The aim was to find which of 10 silver-doped crystals had a change in volume per atom of 1.07 %, within 0.07 %. The change in volume per atom was calculated for one candidate at a time with PBEsol in the unnamed plane-wave code.

For reference, the candidates' distances to the site's neighbours from earlier calculations were as follows.

| candidate | crystal structure | defect | mean distance to neighbours (Å) |
|---|---|---|---|
| SnO2 | P4_2/mnm | Ag-doped, cell of 24 atoms | 2.070 |
| ZrO2 | P2_1/c | Ag-doped, cell of 24 atoms | 2.212 |
| Mg2Ge | antifluorite | Ag-doped, cell of 48 atoms | 2.796 |
| Al2NiO4 | spinel | Ag-doped, cell of 28 atoms | 2.106 |
| Zn2GaCuS4 | I-42m | Ag-doped, cell of 32 atoms | 2.440 |
| BaCuSi2P3 | P2_1/m | Ag-doped, cell of 42 atoms | 2.490 |
| LiHg3 | P6_3/mmc | Ag-doped, +1.2% biaxial strain in the (0001) plane, cell of 24 atoms | 3.071 |
| ThAl8Pd4 | I4/mmm | Ag-doped, cell of 26 atoms | 2.718 |
| Mg2GeO4 | spinel | Ag-doped, cell of 56 atoms | 2.226 |
| Li4MgHg2Ge | R3m | Ag-doped, cell of 32 atoms | 2.753 |

The search drew on earlier results for silver-doped crystals, in which a larger distance to the site's neighbours mostly coincided with a smaller change in volume per atom.

The first candidate was Ag-doped ThAl8Pd4, with a calculated change in volume per atom of 0.90 %. Too low. A smaller distance to the site's neighbours was sought, and Ag-doped BaCuSi2P3, at 2.490 Å, gave 0.91 %. Below target, so the search moved to a smaller distance to the site's neighbours: Ag-doped Zn2GaCuS4 (2.440 Å) gave 0.94 %. The result lay below the target. The next candidate, Ag-doped Mg2GeO4, had a smaller distance to the site's neighbours (2.226 Å) and gave 1.42 %. The search ended without a match. Based on the results so far and the rule that guided the search, the wanted crystal was expected to have a distance to the site's neighbours between 2.226 Å and 2.440 Å, but no untried candidate fell in that range. The closest result was that of Ag-doped Zn2GaCuS4, at 0.94 %.